# Search over biaxial strain in the (0001) plane for a target density in Mo4Te6SeS (P3m1)

This search looks for the biaxial strain in the (0001) plane that brings the density of Mo4Te6SeS (P3m1) to 7.18 g/cm³ within 0.02 g/cm³. All runs use r2SCAN+rVV10 in VASP. Runs are possible at -1.6, -0.8, 0, +0.8 and +1.6 % only, so the answer has to be one of these settings.

The first run, at 0 %, gives 7.27 g/cm³. The value so far is too high. Since stretching a crystal usually lowers its density, the next setting is +0.8 %, which gives 7.19 g/cm³. With this value inside the tolerance, the search stops after two runs.